At which volume per atom does the pressure of VH2 (fluorite) come to −15.4 GPa, within 1.0 GPa? I tried to answer this with PBEsol calculations in VASP. I could only run the calculations at 5.656, 5.837, 5.916, 6.017, 6.032, 6.153, 6.378, 6.492 and 6.619 Å³, so the answer has to come from those settings.

I began with 6.378 Å³, which gives −9.8 GPa. So far the value was too high. It is well established that a smaller volume means a higher pressure, so the next setting to try was 6.492 Å³, and it gave −12.4 GPa. The linear estimate from the last two runs is about 6.624 Å³. The nearest setting I can use is 6.619 Å³, which gives −14.9 GPa. That meets the target: at 6.619 Å³, the value is −14.9 GPa, after three runs in total.